### Finding the share of Br replaced by Cl that gives Ta3Br8 (single layer) a prescribed lattice parameter a

For Ta3Br8 (single layer), the lattice parameter a depends on the share of Br replaced by Cl. The aim is to find the setting that gives 6.791 Å within a tolerance of 0.030 Å, and PBEsol calculations in VASP 6.6.1 are used for this. It is assumed that runs are possible at 0, 25, 50, 87.5 and 100 % and at no other settings.

A first run is made at 25 %, and a value of 6.897 Å is obtained.

A value above the target is obtained, and a second point is needed to see the trend. At 50 %, the result is 6.854 Å.

Drawing a straight line through the two most recent results places the target at about 87 %. The calculation is carried out at 87.5 %, the setting closest to this, giving 6.724 Å.

Between 50 % and 87.5 %, which are neighbours among the available settings, the result passes through 6.791 Å. Neither value is within the tolerance, however. The setting 50 % comes closest, giving 6.854 Å. If a straight line is drawn between the two results, the target is met at about 68 %.